Among 12 films with (100) faces, which one reaches an ionisation energy of 6.489 eV within 0.100 eV? r2SCAN calculations in the unnamed plane-wave code test one candidate at a time.

From earlier calculations, the candidates have the following values of band gap:

```
candidate       crystal structure    film  band gap (eV)
CeCo2Si2(100)              I4/mmm   3.9 Å            0.2
CdHgS2(100)                Pna2_1   3.6 Å            1.7
Sn2Te5(100)                  C2/m   5.8 Å            1.2
ScTaO4(100)                  Cmmm   6.7 Å            1.8
Sr2TaGaO6(100)               I4/m   5.5 Å            3.9
GaAlAs2(100)               Pmn2_1   6.1 Å            0.6
InAg2BS4(100)                 I-4   8.3 Å            1.5
SrS3(100)                    Aea2  13.5 Å            1.4
ZrO2(100)                P4_2/nmc   3.6 Å            4.1
CaLi2SiO4(100)              I-42m   7.5 Å            4.2
Mg2CdSeS2(100)             Cmc2_1  18.5 Å            3.1
CdHg2Se2S(100)             Cmc2_1  19.2 Å            0.8
```

Among films with (100) faces, a larger band gap has mostly gone with a higher ionisation energy in earlier results, and the search uses this as a guide.

The first candidate is CaLi2SiO4(100), with an ionisation energy of 7.186 eV.

The value is too high. With a smaller band gap of 3.1 eV, Mg2CdSeS2(100) is next and gives 6.421 eV.

Its result meets the target of 6.489 eV within the tolerance, and the search among the crystals ends.